At what share of B replaced by Ga does the formation energy of CsBSe3 (P2_1/c) reach -0.69 eV/atom within 0.01 eV/atom? Runs with PBE in GPAW 26.7.0 settle this. Calculations are available only at 0, 25, 50, 75 and 100 %, so the answer must be chosen from these settings.

At 100 %, the starting point, the result is -0.81 eV/atom. A value below the target at the extreme first setting leaves only the settings on one side. Of these, 75 % comes next and yields -0.75 eV/atom.

A linear estimate from the last two results puts the target at about 50 %, so the run is made at 50 %, the closest setting available, and gives -0.69 eV/atom. With this result inside the tolerance, the search stops.

For reference, the runs described above are listed below in the order of execution.

```
share replaced (%)  formation energy (eV/atom)
100                                      -0.81
75                                       -0.75
50                                       -0.69
```